Among 16 crystals that contain antimony, we look for a Debye temperature of 462 K, within 9 K. Calculations with PBEsol in VASP handle one candidate at a time.

Each candidate's volume per atom is already known from past calculations. The table gathers them in one place.

```
candidate       structure  volume per atom (Å³)
Al3GaSb3As            R3m                 27.49
NaLi5Sb2             P3m1                 20.90
GaInSbP              Pmm2                 26.84
BaSb2O6             P-31m                 15.75
Al4GaSb5              I-4                 29.19
SrSbH                 R3m                 25.25
Al2In2Sb3As          Pmm2                 30.13
Ga4Sb2AsP              Cm                 24.71
Li4Zn4SbP3          P-43m                 16.58
Al2GaSb2As          I-4m2                 26.84
TaFeSb       half-Heusler                 17.01
In2SbP               P3m1                 29.83
LaPtSb              P-6m2                 24.66
La4SbAs3            Pm-3m                 29.82
Al4SbAsP2            Pmm2                 23.05
V3Sb                Pm-3n                 14.47
```

In earlier results for crystals that contain antimony, those with a larger volume per atom mostly had a lower Debye temperature. This rule shapes which candidate comes next. We start with Al4SbAsP2. The calculation gives 400 K. This is below the target. A candidate with a smaller volume per atom should help, and TaFeSb has one, at 17.01 Å³. Its result is 370 K. The result for TaFeSb moved away from the target, against the rule of thumb. So the volume per atom is not all that counts. The search goes on. Since the result was too low, BaSb2O6 was chosen next for its smaller volume per atom of 15.75 Å³. A value of 362 K was obtained. Against expectation, the result for BaSb2O6 drifts away from the target. So the volume per atom is only part of the picture. The search carries on. To bring the value up to the target, we chose a crystal with a smaller volume per atom, namely V3Sb at 14.47 Å³. The result is 457 K. The result falls within the tolerance. This is the crystal the search set out to find.